## Candidates among crystals of space group P-3m1 that contain selenium for a specified minimum direct gap

I search 8 crystals of space group P-3m1 that contain selenium for a minimum direct gap of 1.64 eV ± 0.07 eV, calculating one candidate after another with WC in FLEUR. I used structures that had already been relaxed with PBEsol. Known values of the mean atomic mass for the candidates:

| candidate | mean atomic mass (u) |
|---|---|
| La2Se3 | 103 |
| Pb3Te2Se | 159 |
| Ba3SeS2 | 93 |
| Sr3SeS2 | 68 |
| CsAu3Se2 | 147 |
| Pb3SeS2 | 127 |
| Ca6SeSO4 | 35 |
| Pb3TeSe2 | 151 |

Earlier results for crystals of space group P-3m1 that contain selenium show that those with a higher mean atomic mass mostly have a smaller minimum direct gap. I use this to guide the choice. I start with Pb3TeSe2, which gives 0.33 eV. The result is below the target. Next is Ba3SeS2, whose mean atomic mass is lower at 93 u. It gives 2.05 eV. Drawing a straight line through the last two points, I expect the target at a mean atomic mass of roughly 107 u. I pick La2Se3 (103 u) and get 1.69 eV. It matches the target of 1.64 eV, and I stop after three runs.